# How to set the biaxial strain in the (110) plane so that YN (rock salt) reaches a chosen in-plane stress

The question is at which biaxial strain in the (110) plane the in-plane stress of YN (rock salt) reaches −6.139 GPa, within 0.600 GPa. I answered it with PBEsol calculations in VASP 6.6.1. The choice is limited to -1.6, -0.8, +0.8 and +1.6 %, so any answer has to be one of those.

Starting at +0.8 %, the run gives 3.001 GPa. The value so far is too high. Since more stretching needs more tensile stress, the next setting to try is −0.8 %, and that gives −3.146 GPa.

A straight line through the last two runs reaches the target at about −1.58 %. The nearest available setting is −1.6 %, which gives −6.435 GPa. That meets the target within the tolerance, and the search ends here.